### Finding a target volume per atom among crystals of space group Pm-3m

This section looks for a volume per atom of 16.1 Å³, within 0.7 Å³, among 12 crystals of space group Pm-3m. We compute the volume per atom of each candidate separately, with PBE+D3(BJ) in VASP 6.6.1. The mean atomic mass of each candidate is already known. The table lists it.

```
candidate	mean atomic mass (u)
Na3HSe	29.8
Si	28.1
CaB6	15.0
Cl	35.5
C4F	13.4
Mn3AgN	57.3
HCl4	28.6
Sb	121.8
As	74.9
Ca3AsP	45.2
Ga	69.7
LaB6	29.1
```

Among crystals of space group Pm-3m, earlier results link a higher mean atomic mass to a larger volume per atom in most cases. This guides the search. The first candidate is Cl. Its volume per atom comes out at 22.4 Å³. The result is too high. We turn to a lower mean atomic mass and choose C4F (13.4 u). It yields 10.4 Å³. A linear estimate from the last two results points to a mean atomic mass near 23.9 u. The closest remaining candidate is Si (28.1 u). Its result is 15.6 Å³. This is the crystal that was looked for. The search took three runs.